Pressure and the static permittivity of MgS (rock salt)

The task is to find the pressure that brings the static permittivity of MgS (rock salt) to 12.2. A deviation of up to 0.3 is accepted. We use PBE in VASP 6.6.1. We can compute results at 0, 2.5, 5 and 10 GPa, and at no other setting.

We start at 10 GPa. The result is 11.5. The search started from an extreme setting. That run gave a value that was too low. All remaining settings therefore lie on one side. The next choice was 5 GPa, which gave 13.1. The search stops here with no match. The results for 5 GPa and 10 GPa enclose the target of 12.2, but neither is close enough. Of the two, 10 GPa is closer, with 11.5. A linear estimate puts the target at about 7.8 GPa.